Search for a specified surface energy in films with (001) faces

This section identifies which of 17 films with (001) faces reaches a surface energy of 1.726 J/m² to within 0.080 J/m². Each candidate is calculated in turn with rigid-ion Morse in LAMMPS. The mean nearest-neighbour distance of each candidate is known from earlier calculations and is listed below.

| candidate | crystal structure | film | mean nearest-neighbour distance (Å) |
|---|---|---|---|
| Al2O3(001) | C2/m | 21.7 Å | 1.73 |
| MgO(001) | rock salt | 6.2 Å | 2.11 |
| LiAlO2(001) | P4_12_12 | 11.0 Å | 1.75 |
| Ba2SnO4(001) | I4/mmm | 6.6 Å | 2.30 |
| SrCoGe2O6(001) | C2/c | 10.5 Å | 1.82 |
| MgSnO3(001) | C2/m | 18.1 Å | 1.98 |
| BaO(001) | rock salt | 11.0 Å | 2.75 |
| SrSnO3(001) | Pnma | 5.8 Å | 2.07 |
| CaO(001) | rock salt | 7.2 Å | 2.39 |
| ZrO2(001) | I4_1/amd | 8.1 Å | 2.09 |
| SrO(001) | rock salt | 15.6 Å | 2.57 |
| ScAlO3(001) | C2/m | 19.2 Å | 1.89 |
| MgZn2O3(001) | Immm | 13.5 Å | 2.05 |
| Mg2ZnO3(001) | I4/mmm | 6.3 Å | 2.10 |
| SnO2(001) | rutile | 9.7 Å | 1.98 |
| SrZnO2(001) | Pnma | 16.9 Å | 2.09 |
| TiGeO4(001) | P-42_1m | 17.6 Å | 1.87 |

Earlier results for films with (001) faces link a larger mean nearest-neighbour distance to a lower surface energy in most cases, and the candidates are chosen accordingly.

1. SrO(001) is calculated first and gives a surface energy of 0.590 J/m².
2. To raise the result, we select ZrO2(001), with a smaller mean nearest-neighbour distance of 2.09 Å. Its value is 1.690 J/m².

This matches the target of 1.726 J/m², so the search ends with this crystal.